Finding the biaxial strain in the (10-10) plane at which HfFeGe (P-62m) attains a target mean nearest-neighbour distance

The question here is at which biaxial strain in the (10-10) plane the mean nearest-neighbour distance of HfFeGe (P-62m) reaches 2.4859 Å, within 0.0020 Å. I answered it with PBEsol calculations in the unnamed code. I could run the calculations only at the following settings: -3, -2, -1 and 0 %.

A first run at 0 % resulted in 2.5141 Å.

The last result was too high, and because stretching a crystal usually moves its atoms apart, the following run used -1 %. It returned 2.4994 Å.

According to a linear estimate, the target lies at about -1.9 %. The run at -2 %, as close to this as the settings allow, gave 2.4851 Å.

The result meets the target of 2.4859 Å within the tolerance, which ended the search after three runs.